## Screening crystals of space group P-4m2 that contain selenium by minimum direct gap

I searched 12 crystals of space group P-4m2 that contain selenium for a minimum direct gap of 3.017 eV, allowing 0.100 eV either way, calculating one candidate at a time with GLLB-SC in GPAW. Before these calculations, the crystal structures were relaxed with PBEsol.

The table below gives the known mean atomic mass of every candidate.

| candidate | mean atomic mass (u) |
|---|---|
| MgZnSe2 | 61.91 |
| Mg2TeSe | 63.80 |
| MgCdSe2 | 73.66 |
| ZrHfSe4 | 97.60 |
| ZnCd2HgSe4 | 100.83 |
| Zn2TeSe | 84.33 |
| Zn2SeS | 60.45 |
| ZnCdSe2 | 83.93 |
| MgHgSe2 | 95.71 |
| Mg2SeS | 39.91 |
| Cd2TeSe | 107.85 |
| Cd2SeS | 83.96 |

I chose candidates using a trend from earlier results for crystals of space group P-4m2 that contain selenium. Within this group, a higher mean atomic mass is mostly accompanied by a smaller minimum direct gap.

For the first candidate, MgZnSe2, I obtained 3.339 eV. To bring the value down, I turned to a crystal with a higher mean atomic mass. That was MgCdSe2, at 73.66 u, which gave 2.969 eV. The value is close enough to 3.017 eV, so this crystal is the one I wanted, found after two runs.